Which of 11 crystals of space group I4mm that contain selenium has a density of states near the Fermi level of 0.44 states/eV per atom, within 0.02 states/eV per atom? The density of states near the Fermi level is calculated with PBEsol in Quantum ESPRESSO, one candidate at a time. The mean atomic mass of each candidate, known beforehand, is listed below.

| candidate | mean atomic mass (u) |
|---|---|
| TaVSe5 | 89.54 |
| Ni6SiSe2 | 59.80 |
| Ni6SbSe2 | 70.21 |
| Cd5TeSe2S2 | 91.17 |
| Cd4PbSe2S3 | 91.10 |
| TaNbSe5 | 95.53 |
| CuGe4Te2Se3 | 84.62 |
| Hg4PbSe2S3 | 126.37 |
| BaBiSe2Br | 116.83 |
| SnPbSeO2 | 87.38 |
| TaSbSe5 | 99.65 |

Guide for the choice: in earlier results for crystals of space group I4mm that contain selenium, the density of states near the Fermi level was mostly lower where the mean atomic mass was higher. First run: Ni6SbSe2, giving 0.82 states/eV per atom. Above the target. Next is TaNbSe5, whose mean atomic mass is higher at 95.53 u, with a result of 0.52 states/eV per atom. The linear estimate is a mean atomic mass of about 102.28 u. Of the remaining candidates, TaSbSe5 comes closest with 99.65 u, and it gives 0.43 states/eV per atom. This is the crystal that was looked for. Total: three runs.